Among 15 crystals that contain iodine, I searched for one with a volume per atom of 22.59 Å³, within 0.90 Å³. The calculations used LDA in CP2K, one candidate per run.

Below is the mean atomic mass of each candidate, known before the search.

| candidate | mean atomic mass (u) |
|---|---|
| ScCuI3Br (Cm) | 94.85 |
| Cs2SI3Br3 (R3m) | 102.03 |
| Ca2SbI (R-3m) | 82.20 |
| CsI3 (I4/mmm) | 128.40 |
| Cu6I3Br2F (P31m) | 78.40 |
| CdPbI4 (R-3m) | 137.87 |
| YI3 (R-3) | 117.40 |
| Ca2PI (R-3m) | 59.51 |
| Co2IN (P3m1) | 64.69 |
| MgZnI2Br2 (Pmm2) | 83.88 |
| Zn2AsI (P3m1) | 83.15 |
| SnSb2P2I2 (R3m) | 96.85 |
| Bi4PIO4 (C2/m) | 105.78 |
| CdSnI3Br (Cm) | 115.29 |
| CrCuIN (R3m) | 64.11 |

Among crystals that contain iodine, a higher mean atomic mass mostly goes with a larger volume per atom. That is what earlier results show. It guided my choice here. Cs2SI3Br3 came first. Its volume per atom is 34.39 Å³. The value is too high. Next came Co2IN, with a lower mean atomic mass of 64.69 u. That gives 14.25 Å³. A straight line through the last two results puts the target at a mean atomic mass of about 80.15 u. Cu6I3Br2F comes nearest among those left, at 78.40 u. It gives 22.17 Å³. This is the one. The search among the crystals stops here.